The task is to find, among 12 iodine-doped crystals that contain sulfur, a crystal whose change in volume per atom is 1.81 %. A deviation of 0.10 % is allowed. The calculations use PBE in the unnamed code, one crystal after another.

Earlier calculations give the distance to the site's neighbours of each candidate. They are listed below.

| candidate | crystal structure | defect | mean distance to neighbours (Å) |
|---|---|---|---|
| Sn4TeSe2S5 | Cm | I-doped, cell of 24 atoms | 3.118 |
| HgS | P3_221 | I-doped, cell of 24 atoms | 2.882 |
| CdS | P6_3mc | I-doped, cell of 48 atoms | 3.027 |
| Zn4Cd2Te3S3 | Cm | I-doped, cell of 36 atoms | 2.911 |
| Ag2S | Cmcm | I-doped, cell of 24 atoms | 2.999 |
| La4Se3S | Pm-3m | I-doped, cell of 32 atoms | 3.273 |
| ZnS | R3m | I-doped, cell of 30 atoms | 2.818 |
| TaSnS2 | P6_3/mmc | I-doped, cell of 32 atoms | 2.791 |
| Sb4Te4SeS | P1 | I-doped, cell of 30 atoms | 3.291 |
| GaCuS2 | Cm | I-doped, −1% biaxial strain in the (10-10) plane, cell of 32 atoms | 2.741 |
| SnPbTeS | R3m | I-doped, cell of 28 atoms | 3.398 |
| ZnCd2S3 | Imm2 | I-doped, cell of 30 atoms | 2.953 |

What do earlier results tell us? For iodine-doped crystals that contain sulfur, the change in volume per atom is mostly smaller when the distance to the site's neighbours is larger. We pick candidates with this in mind.

1. The first candidate is I-doped CdS. Its change in volume per atom comes out as 2.46 %.
2. Too high. We move to a larger distance to the site's neighbours and choose I-doped Sn4TeSe2S5 (3.118 Å). This gives 2.11 %.
3. A straight line through the last two results puts the target at a distance to the site's neighbours of about 3.196 Å. Of the crystals left, I-doped La4Se3S comes nearest, with 3.273 Å. It gives 1.84 %.

This is the crystal sought. We found it after three runs.